**Solution: the biaxial strain in the (001) plane needed for a given strain normal to the plane of TiO2 (P4_2/mnm)**

The task is to find the biaxial strain in the (001) plane at which TiO2 (P4_2/mnm) has a strain normal to the plane of -0.65 %, to within 0.07 %. The strain normal to the plane is calculated with PBEsol in VASP 6.6.1. Calculations can only be carried out at the following settings: -1, -0.5, +0.5 and +1 %.

At -0.5 %, the first calculation gives 0.34 %.

The value so far is too high. Since a crystal that is stretched in a plane usually gets thinner across it, the next setting to try is +0.5 %, which gives -0.32 %.

From a straight line through the two latest points, the target should be near +1.00 %. At +1 %, the nearest possible setting, we get -0.62 %.

The search is therefore complete after three runs, with the result within the tolerance.